# Target minimum direct gap of CaHfO3 (Pnma): search over the biaxial strain in the (100) plane

The aim is to find the biaxial strain in the (100) plane at which the minimum direct gap of CaHfO3 (Pnma) reaches 4.590 eV within 0.005 eV. Each run uses LDA in Quantum ESPRESSO. Only the settings 0, +0.5, +1 and +1.5 % are available for calculation.

A first calculation at +1 % gives 4.547 eV. The value lies too low. To find which way to go, the next run is at +1.5 %, and it gives 4.497 eV.

A linear estimate gives about +0.57 %. The nearest setting that can be used is +0.5 %. It gives 4.571 eV. The last step moved toward the target without reaching it. Going further, the run at 0 % gives 4.588 eV. The deviation from 4.590 eV is within the tolerance. In total, the search took four runs.